## The strain along [11-20] under uniaxial stress at which Mo2TeSe3 (P3m1) reaches a given effective hole mass

At what strain along [11-20] under uniaxial stress does the effective hole mass of Mo2TeSe3 (P3m1) come to 1.106 mₑ, within 0.004 mₑ? This is answered by calculations with vdW-DF-C09, carried out in SIESTA. The crystal structures had been relaxed with PBE+D3(BJ) before these calculations were made. Within this data set, results can only be looked up at -1, -0.5, 0, +0.5 and +1 %.

The search starts at 0 %, where the result is 1.118 mₑ. This is too high. With one run it is not yet clear which way to go, so a second run is made at −1 %. It gives 1.173 mₑ. The last step went the wrong way, so the next run is at +1 %, on the other side. It gives 1.062 mₑ. With the target somewhere between the results at 0 % and +1 %, the next setting is +0.5 %, and the result is 1.108 mₑ. That lies close enough to the target of 1.106 mₑ, so no further runs are needed. By interpolation between the runs, the setting that gives exactly 1.106 mₑ is about +0.522 %.